Which of 13 crystals that contain titanium reaches a formation energy of -0.81 eV/atom, within 0.06 eV/atom? We answer by computing candidates in turn with PET-OMat-S in UPET. Earlier calculations give the mean nearest-neighbour distance of each candidate, as listed below.

```
candidate	mean nearest-neighbour distance (Å)
ZrTi2C3 (Immm)	2.20
HfTi5Cr2N8 (I4/mmm)	2.07
ZrTi3CrN5 (Cm)	2.07
Ti2AlC (P6_3/mmc)	2.31
Ti4Nb2CN (P-3m1)	2.32
Ti3Ag (I4/mmm)	2.82
Ti2AgPt (P4/mmm)	2.79
TiTaAl4Co6 (Pmm2)	2.52
TiGe3 (I4/mmm)	2.72
Ti2TaPdSi4 (Pmmm)	2.56
TiTaAlRu (P4mm)	2.70
Ti4CN3 (I4/mmm)	2.12
HfTi3Al2C2 (P3m1)	2.33
```

Previous results on crystals that contain titanium indicate that the formation energy is mostly higher where the mean nearest-neighbour distance is larger. The search relies on this trend. The first candidate is TiTaAlRu. Its formation energy comes out as -0.33 eV/atom. This exceeds the target. The next candidate has a smaller mean nearest-neighbour distance. We choose TiTaAl4Co6, with 2.52 Å, which yields -0.51 eV/atom. A straight line through the last two results puts the target at a mean nearest-neighbour distance of about 2.22 Å. Among the remaining candidates, ZrTi2C3 comes nearest, at 2.20 Å. It gives -0.82 eV/atom. The target, -0.81 eV/atom, is thus met by this crystal. In total the search took three runs.